At which biaxial strain in the (100) plane does the volume per atom of In2BiSb (P2_1/m) come to 28.420 Å³, to within 0.006 Å³? Calculations with PBEsol in VASP are used to answer this. Calculations are available only at the following settings: -0.75, 0, +0.75 and +1.5 %.

The search begins at 0 %, where the result is 28.348 Å³. So far the result is too low. It is known that stretching a crystal usually gives it more volume. The search therefore moves to +1.5 %, which yields 28.443 Å³.

The target thus lies between the results at 0 % and +1.5 %, so the next run is made at +0.75 %, between the two. It gives 28.423 Å³. This lies within the tolerance around the target of 28.420 Å³, and the search ends after three runs.